Which of 14 crystals of space group Immm has a formation energy of -2.308 eV/atom, to within 0.100 eV/atom? We calculate the formation energy for one candidate at a time, using r2SCAN in VASP.

We begin with the mean atomic mass, already known for each candidate and collected in the table.

```
candidate	mean atomic mass (u)
Pd2Pt4Si2Ge	124.7
BaMg2O3	39.0
AgW3	164.8
Ge2SnTe3	107.8
Ta2Nb3P5	79.5
HfSi2GeO8	36.3
Si2GeSnO8	31.3
SrS2	50.6
Sr3Cd2O5	56.8
HfTiSi2O8	34.2
CrGe2SeS2	56.7
RbK2Cl3	45.0
Nb3RuO8	42.3
Ta2AlGe	115.4
```

The search is guided by a trend seen in earlier results for crystals of space group Immm. In these, the ones with a higher mean atomic mass mostly have a higher formation energy as well.

1. Beginning with Nb3RuO8, we find -2.520 eV/atom.
2. Since the result is too low, we choose SrS2, whose mean atomic mass of 50.6 u is higher. The calculation gives -1.581 eV/atom.
3. A straight line through the last two results puts the target at a mean atomic mass of about 44.2 u. Of the candidates left, RbK2Cl3 comes nearest with 45.0 u, and it gives -2.215 eV/atom.

This crystal is therefore the one we were looking for.